Target: a work function of 4.542 eV ± 0.040 eV, among 14 films that contain silicon. Each work function is calculated individually with PBE in GPAW. Previous calculations provide the mean nearest-neighbour distance of every candidate, as listed below.

```
candidate       crystal structure                    film  mean nearest-neighbour distance (Å)
TiSi(100)                       –  7 Å, Ti at the surface                                2.639
W2MoSi6(001)                 C2/m                   8.9 Å                                2.534
SiC(001)                rock salt                  16.2 Å                                2.020
ZrMoSi(110)                  Fmmm                   8.8 Å                                2.604
TiWSi2(010)                 P-6m2                   7.4 Å                                2.540
WMoSi2Ge2(110)               P4mm                   9.3 Å                                2.567
CoSi(001)                   P2_13                  11.1 Å                                2.318
TiSi2(100)                   Cmcm                   5.3 Å                                2.502
NiPtSi(110)          half-Heusler                   9.8 Å                                2.370
Co2SiGe(100)                 C2/m                   5.8 Å                                2.326
TaIrSi(010)                  Pnma                   7.6 Å                                2.477
TiSiGe(110)                  F222                   8.5 Å                                2.548
WSiC2(11-20)                 P3m1                   7.8 Å                                1.902
YNi2Si2(100)               I4/mmm                   6.0 Å                                2.396
```

For films that contain silicon, earlier results link a larger mean nearest-neighbour distance to a smaller work function in most cases. This trend guides which candidate is tried next.

1. We start with WMoSi2Ge2(110). Its work function comes out as 4.304 eV.
2. That is too low, so a crystal with a smaller mean nearest-neighbour distance comes next: YNi2Si2(100), with a mean nearest-neighbour distance of 2.396 Å. It gives 4.188 eV.
3. This runs against the rule of thumb. The result for YNi2Si2(100) lies further from the target, so the mean nearest-neighbour distance does not tell the whole story. Since the value is too low, we choose CoSi(001), whose mean nearest-neighbour distance is smaller at 2.318 Å. The result is 4.520 eV.

This crystal meets the target of 4.542 eV within tolerance, so the search stops.